### Crystals that contain oxygen: screening for a target Fermi velocity

Of 9 crystals that contain oxygen, the one whose Fermi velocity equals 3.422 ×10⁵ m/s to within 0.200 ×10⁵ m/s is to be identified. Calculations are done singly, with LDA using GPAW 26.7.0. The crystal structures were relaxed beforehand with PBEsol.

The mean atomic mass of each candidate, known beforehand, is given in the table below.

| candidate | structure | mean atomic mass (u) |
|---|---|---|
| NaCdO2 | R-3m | 41.85 |
| Nb2CO | R-3m | 53.46 |
| CdSiCO | P3m1 | 42.13 |
| CoPdO2 | R-3m | 49.34 |
| GaCuO2 | R3m | 41.32 |
| Ni2SeO | R-3m | 53.09 |
| NaLiO2 | P4/mmm | 15.48 |
| GaAgO2 | R3m | 52.40 |
| YAuSeO | R3m | 95.21 |

Among crystals that contain oxygen, a higher mean atomic mass has in earlier results mostly gone with a higher Fermi velocity, and the selection is made accordingly. For NaCdO2, the first candidate, the calculation gave 1.172 ×10⁵ m/s. As the value is too low, the search moved to a higher mean atomic mass, choosing Ni2SeO (53.09 u). The calculation gave 3.147 ×10⁵ m/s. A linear estimate from the last two results placed the target at a mean atomic mass of about 54.66 u. The nearest candidate left was Nb2CO (53.46 u), which gave 7.212 ×10⁵ m/s. The search ends here without a match. On the results so far and the rule that guided the search, the wanted crystal should have a mean atomic mass between 53.09 u and 53.46 u, yet none of the untried candidates falls in that range. The closest result was that of Ni2SeO, at 3.147 ×10⁵ m/s.